For Ge2Se3S (single layer), the mean nearest-neighbour distance should be 2.61 Å, within 0.01 Å. Which share of Ge replaced by Hf gives this? PET-OMAD-S calculations in UPET are used to find out. We can run the calculation at 0, 25, 50, 75 and 100 % only.

Start at 50 %. The result is 2.54 Å. The value is below the target. The direction is not yet known. A second run at 25 % gives 2.52 Å. The value moved away from the target. We turn around and run at 75 %. It gives 2.57 Å. The direction was right, but the step was too short. So we go on to 100 %. The result is 2.60 Å. The value lies within the tolerance, so we stop.

The table gives every run from above, in the order of calculation.

```
share replaced (%)	mean nearest-neighbour distance (Å)
50	2.54
25	2.52
75	2.57
100	2.60
```